Which of 13 crystals that contain chlorine has a formation energy of −1.494 eV/atom, within 0.050 eV/atom? We calculate the formation energy for one candidate at a time with PET-OMat-S in UPET. Earlier calculations provide the mean nearest-neighbour distance of every candidate. We collect them in the following table.

\begin{tabular}{lr}
\hline
candidate & mean nearest-neighbour distance (Å) \\
\hline
AgHgSCl (Pmma) & 2.5089 \\
Na2SbH2Cl (Pm) & 2.2712 \\
SnPbCl4 (Pmn2\_1) & 2.7615 \\
Cs2InAgCl6 (Fm-3m) & 2.8291 \\
KHfAsCl2 (P-6m2) & 2.6795 \\
Cs2Sn2Br3Cl3 (Pmmm) & 3.0908 \\
Cs2SnCl6 (Fm-3m) & 2.7732 \\
ScV2N2Cl (P-6m2) & 2.0880 \\
LiCuCl2 (P4/mmm) & 2.7973 \\
CuCl (wurtzite) & 2.3179 \\
NaAuCl2 (P4/mmm) & 2.7505 \\
GdTaP2Cl2 (R-3m) & 2.5967 \\
K4AgCl5 (Immm) & 3.0301 \\
\hline
\end{tabular}

For crystals that contain chlorine, earlier results suggest that the formation energy is mostly lower where the mean nearest-neighbour distance is larger. We let this guide the search.

We start with AgHgSCl, which gives −0.416 eV/atom. To bring the result down, we choose Cs2Sn2Br3Cl3, whose mean nearest-neighbour distance is larger at 3.0908 Å. The calculation gives −1.492 eV/atom. So this is the crystal in question, and no further candidates need to be checked.